Which of 10 crystals that contain hafnium has an effective hole mass of 1.745 mₑ, within 0.080 mₑ? The effective hole mass is calculated with PBEsol+U in SIESTA for one candidate at a time. The geometries had been optimized with PBEsol prior to the calculations reported here. The table below lists the band gap of every candidate, taken from earlier calculations.

| candidate | structure | band gap (eV) |
|---|---|---|
| HfTiPb2O6 | P4/mmm | 2.1 |
| ZrHf2SiO8 | I-4m2 | 4.1 |
| ZrHfPb2O6 | I4mm | 2.1 |
| ZrHfO4 | Pc | 3.9 |
| HfTiPb2O6 | R3m | 2.8 |
| HfSnPb2O6 | I4mm | 2.3 |
| HfTiPb2O6 | I4mm | 2.3 |
| Hf2SiGeO8 | I-4m2 | 4.8 |
| HfTiSn2Pb4O12 | I4mm | 2.1 |
| HfTiSn2O6 | P4/mmm | 1.5 |

Among crystals that contain hafnium, a larger band gap mostly goes with a larger effective hole mass, according to earlier results. The search makes use of this.

The calculation for HfTiPb2O6 (P4/mmm), taken first, yields 0.429 mₑ.

This result is too low, so the next candidate has a larger band gap: ZrHfO4, with 3.9 eV. It gives 1.753 mₑ.

With this result the search for a crystal matching 1.745 mₑ is complete.